We have 12 germanium-doped crystals that contain carbon and want the one whose maximum gap near the Fermi level is 1.117 eV, within 0.100 eV. Each candidate gets its own r2SCAN calculation in the unnamed code, one after another.

From earlier calculations we already know the change in volume per atom of each candidate, which is listed here:

```
candidate	crystal structure	defect	change in volume (%)
SiC	R3m	Ge-doped, cell of 70 atoms	0.43
Sc4C3	I-43d	Ge-doped, cell of 28 atoms	5.41
CaC2	C2/m	Ge-doped, cell of 72 atoms	1.32
CuCSN	R3m	Ge-doped, cell of 52 atoms	1.25
SrB2C2	I4/mcm	Ge-doped, cell of 40 atoms	3.22
Si4SnC5	R3m	Ge-doped, cell of 70 atoms	0.39
Si2CN4	Aea2	Ge-doped, cell of 28 atoms	-2.18
CdCN2	R-3m	Ge-doped, cell of 64 atoms	1.54
Si3C5	P-43m	Ge-doped, cell of 64 atoms	2.61
MgCN2	R-3m	Ge-doped, cell of 64 atoms	3.61
MnCN2	R-3m	Ge-doped, cell of 32 atoms	5.15
SiC2N4	Pn-3m	Ge-doped, cell of 56 atoms	-2.95
```

For germanium-doped crystals that contain carbon, earlier results show that the change in volume per atom and the maximum gap near the Fermi level mostly move in opposite directions, with a larger change in volume per atom going along with a smaller maximum gap near the Fermi level, and that guides the search.

First up is Ge-doped SrB2C2, which gives 0.551 eV. We're below the target, so we pick Ge-doped CdCN2, whose change in volume per atom of 1.54 % is smaller. That gives 2.016 eV. Following a straight line through the last two results lands at a change in volume per atom near 2.57 %. Ge-doped Si3C5, at 2.61 %, is the nearest remaining match, and it gives 1.107 eV. That matches the target of 1.117 eV, so this is the crystal the search was after.